For Ge5Pb (P2_1), we searched for the biaxial strain in the (001) plane at which the strain normal to the plane equals 1.5 % to within 0.2 %, using PBEsol as implemented in Quantum ESPRESSO. Only the settings -2, -1, +1 and +2 % are accessible in these calculations.

The search begins at +2 %, with a result of -1.9 %.
At this point the value is too low. It is known that a crystal that is stretched in a plane usually gets thinner across it. Following this, we chose -1 %, which gives 0.7 %.
Fitting a straight line to the last two points gives an estimate of about -1.9 %. The next run is at the nearest available setting, -2 %, and gives 1.5 %.
That result lies within the tolerance, so the search stops after three runs.